For TaGa (Cmmm), the strain along [010] under uniaxial stress is sought that yields a volume per atom of 16.838 Å³, with a tolerance of 0.020 Å³. Answers are obtained from PBE calculations carried out with VASP 6.6.1. Calculations could be carried out only at -3, -1.5, 0, +1.5 and +3 %.

We begin at 0 %, which gives 16.752 Å³. The current value is too low. As stretching a crystal usually gives it more volume, the appropriate next setting is +3 %, for which the calculation returned 16.972 Å³. A linear estimate from the last two runs gives about +1.2 %. The nearest setting that can be used is +1.5 %, yielding 16.852 Å³. This falls within the tolerance, and the search is accordingly concluded.

The table below lists each of the runs discussed, in the order of execution.

```
strain (%)  volume per atom (Å³)
0                         16.752
3                         16.972
1.5                       16.852
```